Runs with PBEsol in Quantum ESPRESSO 7.5 determine at which biaxial strain in the (111) plane the static permittivity of CsCl (CsCl type) equals 8.14, within 0.05. The search is limited to the settings -1.5, -0.75, 0, +0.75 and +1.5 %.

At -1.5 %, the first calculation yields 8.03. The first run uses a setting at the end of the available range and gives a value that is too low. Only settings on one side remain, so the next run uses 0 %, which gives 8.36. The last two runs, joined by a straight line, point to roughly -1.00 %. At -0.75 %, the nearest available setting, the result is 8.16. The result matches the target of 8.14 within the tolerance, and the search stops after three runs.